The goal is a Debye temperature of 334 K, within 5 K. The candidates are 11 crystals that contain cobalt. We compute them one by one using PET-OMat-S in UPET 0.3.1.

For each candidate, the mean atomic mass is already known. Here it is:

| candidate | mean atomic mass (u) |
|---|---|
| Al2Co (CdI2 type) | 37.6 |
| CoNi6 (C2/m) | 58.7 |
| CoNi2RuSi8 (P4/mmm) | 41.8 |
| Co2NiIr (P2_1/m) | 92.2 |
| Co2NiPtSi8 (P2/m) | 49.7 |
| CoNi2Pt3 (P4/mmm) | 126.9 |
| Ga3Fe3Co4Ni2 (P-3m1) | 60.8 |
| Co6AgIr (P-6m2) | 81.7 |
| Co3B (P-3m1) | 46.9 |
| CoNiPd (P3m1) | 74.7 |
| CoCu (Pmm2) | 61.2 |

We can lean on earlier results for crystals that contain cobalt. In those, the Debye temperature is mostly lower where the mean atomic mass is higher. So we pick candidates with that in mind.

Take Al2Co first. It gives 466 K. Too high. We move to Co2NiIr, whose mean atomic mass is higher at 92.2 u. That gives 422 K. That is too high. So we want a crystal whose mean atomic mass is higher. We take CoNi2Pt3, with a mean atomic mass of 126.9 u. It gives 332 K. This meets 334 K within the tolerance. So the search has found its crystal.